At which strain along [0001] under uniaxial stress does the minimum direct gap of ZrSn3S8 (R-3m) reach 1.47 eV, within 0.01 eV? You answer this with HSE06@PBE calculations in GPAW. A separate PBE relaxation fixed the crystal structures before this step. Only the settings -3, -2, -1 and 0 % are available for runs.

At 0 %, the first calculation yields 1.61 eV. The first value is too high, and the setting behind it already lies at the edge of the range. The remaining candidates all lie on one side, and -2 % comes next. It yields 1.53 eV.

From a linear estimate, the target lies at about -3.5 %. You run the nearest setting, -3 %, which gives 1.47 eV. This lies within the tolerance, so the search stops.